For Si7Ge (Pm), which strain along [001] under uniaxial stress brings the volume per atom to 20.425 Å³? We accept a result within 0.030 Å³. Calculations are done with PBEsol, using GPAW. Only -2.4, -1.2, 0, +1.2 and +2.4 % can be used as settings.

We start at -2.4 %. The result is 20.134 Å³.

So far the value is too low. Physics helps here: stretching a crystal usually gives it more volume. The next run therefore uses 0 % and gives 20.418 Å³. This is within the tolerance. The search ends after two runs.